The target is a mean nearest-neighbour distance of 2.1075 Å for KLaTi2O6 (I-42m), with a tolerance of 0.0007 Å. The biaxial strain in the (001) plane is varied between runs, each calculated with PET-OMat-S in UPET. At settings other than -0.8, 0, +0.8 and +1.6 %, no runs could be done.

At 0 %, the first calculation yields 2.1038 Å.

It is known that stretching a crystal usually moves its atoms apart. With the current value too low, the search therefore moves to +1.6 %, where the result is 2.1100 Å.

A straight line through the last two runs reaches the target at about +0.95 %. The nearest available setting is +0.8 %, which gives 2.1074 Å.

Since this value satisfies the tolerance, the search terminates after three runs.

All runs of this section are collected in the following table in chronological order.

| strain (%) | mean nearest-neighbour distance (Å) |
|---|---|
| 0 | 2.1038 |
| 1.6 | 2.1100 |
| 0.8 | 2.1074 |